The aim is a density of 6.501 g/cm³ (tolerance 0.080 g/cm³) for Al2InN3 (Cm), to be reached by varying the share of Al replaced by Ga. Calculations use PET-OMAD-S in UPET. Calculations are available only at 0, 25, 50, 75 and 100 %.

We start at 0 % and obtain 4.873 g/cm³. The first run used a setting at one end of the available range and gave a value below the target, so only settings on one side remain. The next run, at 50 %, gives 5.699 g/cm³. Drawing a straight line through the last two results points to about 99 %. The run at 100 %, closest to this, gives 6.477 g/cm³. This lies within the tolerance, and the search ends after three runs.

Below, the runs appear in the order in which they were made.

| share replaced (%) | density (g/cm³) |
|---|---|
| 0 | 4.873 |
| 50 | 5.699 |
| 100 | 6.477 |